The aim is to find, among 11 crystals of the Cu3Au type, one with a volume per atom of 32.1 Å³, to within 1.0 Å³. Candidates are calculated one after another with PBE, using VASP 6.6.1. The mean atomic mass of each candidate is already known and is listed below.

\begin{tabular}{lr}
\hline
candidate & mean atomic mass (u) \\
\hline
Sr3Ru & 91 \\
CdBr3 & 88 \\
Sr3Cd & 94 \\
NiGe3 & 69 \\
SrB3 & 30 \\
Sr3Re & 112 \\
Li3Sc & 16 \\
Sc3Mo & 58 \\
LaBr3 & 95 \\
Cs3Nb & 123 \\
KEu3 & 124 \\
\hline
\end{tabular}

For crystals of the Cu3Au type, earlier results suggest that mean atomic mass and volume per atom rise together: a higher mean atomic mass usually means a larger volume per atom. This is how the candidates are chosen.

We start with CdBr3. Its volume per atom comes out as 27.1 Å³.

That is below the target, so the next candidate has a higher mean atomic mass: LaBr3, at 95 u. It gives 27.6 Å³.

Below the target. Next is Sr3Re, with a mean atomic mass of 112 u, which is higher. The calculation gives 32.5 Å³.

The result is within the tolerance. This is the crystal we were searching for.